The question is which of 11 crystals that contain aluminium has a minimum direct gap of 1.853 eV, within 0.060 eV. The minimum direct gap is calculated for one candidate at a time with LDA in SIESTA. Before these calculations, the structures had been relaxed with a different method, PBE+D3(BJ). Here is the mean atomic mass of every candidate, which is already available.

| candidate | mean atomic mass (u) |
|---|---|
| Al2InB3N6 (Amm2) | 23.77 |
| AlAuSe2 (Pmn2_1) | 95.47 |
| Al4Se3S (P3m1) | 47.11 |
| ScAlTeSe2 (R3m) | 71.50 |
| Al2Ga2Se3S (P3m1) | 57.80 |
| Al2GaBN4 (Amm2) | 23.82 |
| Ga3AlN4 (Imm2) | 36.52 |
| AlB5As6 (P-6m2) | 44.21 |
| Al2BiPO8 (P222) | 35.16 |
| AlB7N8 (Cm) | 13.42 |
| Al8Se5S3 (Pm) | 44.18 |

In crystals that contain aluminium, the mean atomic mass and minimum direct gap have tended to move in opposite directions in earlier results: a higher mean atomic mass mostly means a smaller minimum direct gap. That guides the search.

The first candidate, AlB7N8, gives 1.966 eV. Too high, so the next choice is Al2InB3N6, whose mean atomic mass is higher at 23.77 u. The result is 1.852 eV. With this result the crystal counts as a match for 1.853 eV, and no further candidates need to be checked.